Here is how I searched 13 crystals of space group Cmmm for a maximum atomic spin moment of 1.28 μB, to within 0.10 μB. Each candidate was calculated separately with WC in FLEUR. The crystal structures I started from were relaxed with PBEsol.

I already had the density of states near the Fermi level of every candidate from previous calculations, listed below.

| candidate | DOS within 0.2 eV of the Fermi level (states/eV per atom) |
|---|---|
| MnCo2Ni5 | 1.2 |
| GdCoNi4 | 1.2 |
| MnCo2Pt5 | 1.0 |
| Mn3Zn2Au | 0.9 |
| CoW5 | 0.9 |
| TaRuO4 | 0.6 |
| Al3Fe5 | 0.9 |
| MnCo2Pd5 | 0.9 |
| Fe4Co3Ni | 1.0 |
| MnFePdPt | 1.0 |
| MnPt7 | 1.2 |
| MnPt5 | 1.1 |
| CoCu3 | 0.7 |

Earlier results for crystals of space group Cmmm show that those with a higher density of states near the Fermi level mostly have a larger maximum atomic spin moment, so I used that to guide my choice.

For MnCo2Pd5, my first calculation, I got 3.55 μB. That was too high. I tried TaRuO4 next, with a density of states near the Fermi level of 0.6 states/eV per atom, which is lower, and found 0.22 μB. From a linear estimate based on the last two results, the target should be near a density of states near the Fermi level of 0.7 states/eV per atom. The closest remaining candidate is CoCu3, at 0.7 states/eV per atom, which gave 1.34 μB. That makes this the crystal I was after, matching 1.28 μB closely enough.